Search among crystals of three elements for a specified minimum direct gap

Which of 10 crystals of three elements has a minimum direct gap of 2.895 eV, to within 0.100 eV? Candidates are calculated one after another with PBEsol+D3 in GPAW. The crystal structures had been relaxed with PBEsol before these calculations were performed.

For all candidates, the mean atomic mass is available in advance, as shown below.

```
candidate          mean atomic mass (u)
SnSiO4 (P2_1/c)                    35.1
Si2GeO6 (C222)                     25.0
Mg4TeSe3 (P3m1)                    57.7
Zn2TeS (R3m)                       72.6
Cd3TeSe2 (Cmc2_1)                 103.8
AlIn4N5 (C2/m)                     55.6
CaSi6N8 (Imm2)                     21.4
SiGeO4 (P-42_1m)                   27.5
MgCdSe2 (P-4m2)                    73.7
Be4TeO7 (F-43m)                    23.0
```

Previous results for crystals of three elements suggest that the minimum direct gap is mostly smaller when the mean atomic mass is higher, and the candidates are chosen accordingly.

Zn2TeS is taken as the starting candidate, and its minimum direct gap is found to be 0.274 eV.

Too low. The search turns to CaSi6N8, whose mean atomic mass of 21.4 u is lower, and finds 3.485 eV.

From the last two results, a linear estimate suggests a mean atomic mass of about 30.8 u. The nearest candidate still available is SiGeO4, with a mean atomic mass of 27.5 u. It returns 2.958 eV.

With this result inside the tolerance, the crystal sought has been found after three runs.